Candidates: 13 crystals that contain arsenic. Target maximum zone-centre phonon frequency without LO shift: 369.22 cm⁻¹, within 20.00 cm⁻¹. Method: PBEsol in Quantum ESPRESSO 7.5, one candidate at a time.

The table lists the bulk modulus for each candidate. The values come from earlier calculations.

```
candidate,structure,bulk modulus (GPa)
AlBAsN,R3m,152.5
Al2InAsP2,Imm2,75.3
Al3SbAsP,Imm2,69.2
AlGaSbAs,R3m,58.9
MgGeAs2,I-42d,56.9
Al2BAs2P,I-4m2,91.8
ZnAlAsSe,R3m,68.4
Cu3AsSe4,P-43m,74.8
BAs,wurtzite,141.3
Al4As3P,Cm,75.3
Na3AsSe4,I-43m,22.6
B3SbAs2,P3m1,125.1
Al3As2P,I-4m2,77.0
```

Earlier results cover crystals that contain arsenic. In these, the maximum zone-centre phonon frequency without LO shift is mostly higher where the bulk modulus is higher. The search uses this as a guide. First up: Al3As2P, with a calculated maximum zone-centre phonon frequency without LO shift of 423.58 cm⁻¹. The result exceeds the target. So the search moves to a lower bulk modulus, picking ZnAlAsSe (68.4 GPa). The result is 364.94 cm⁻¹. This crystal fits the requirement. No further candidates are needed.